**Shear strain between [110] and [001] needed for a given minimum direct gap in AlP (zinc blende)**

For AlP (zinc blende), the shear strain between [110] and [001] is sought at which the minimum direct gap comes to 2.971 eV (within 0.020 eV). The runs use PBEsol in the unnamed code. The accessible settings are limited to 0, +1.5, +3 and +4.5 %.

Starting at 0 %, the result is 3.149 eV. Since the first run sat at one end of the range and came out too high, only the settings on the opposite side are left. +1.5 % is next and gives 3.072 eV. The last two runs give a linear estimate of about +3.5 %. At +3 %, the nearest available setting, the result is 2.970 eV. This matches the target of 2.971 eV within the tolerance, so the search ends after three runs.